### Crystals that contain iodine: search by Fermi velocity

The goal is to find, among 12 crystals that contain iodine, one with a Fermi velocity of 6.9 ×10⁵ m/s ± 0.2 ×10⁵ m/s. Each candidate is calculated with r2SCAN in VASP. Structures come from an earlier relaxation with PBEsol.

For all candidates, the mean atomic mass is known in advance:

```
candidate,mean atomic mass (u)
CaTiAsI (Pmm2),72.44
Hg2BiI (P3m1),184.26
Mn2PI (R-3m),66.94
Hg2PI (P3m1),139.76
Hg2AsI (P3m1),150.75
Ni2PI (R-3m),68.81
Hg2SbI (P3m1),162.46
NiAgPI (R3m),81.11
AgAsPI (Pmm2),85.17
Co2PI (R-3m),68.94
NaTiIN (R3m),52.94
FeNiSbI (P3m1),90.80
```

Earlier results for crystals that contain iodine show that those with a higher mean atomic mass mostly have a higher Fermi velocity. This guides the choice of the next candidate.

Starting with Mn2PI, we obtain a Fermi velocity of 3.3 ×10⁵ m/s. Below the target, so the search turns to a higher mean atomic mass. Hg2PI, at 139.76 u, yields 6.5 ×10⁵ m/s. A straight line through the last two results puts the target at a mean atomic mass of about 148.86 u. Of the remaining candidates, Hg2AsI comes nearest (150.75 u) and gives 6.9 ×10⁵ m/s. The search therefore ends here, with this crystal as the one sought.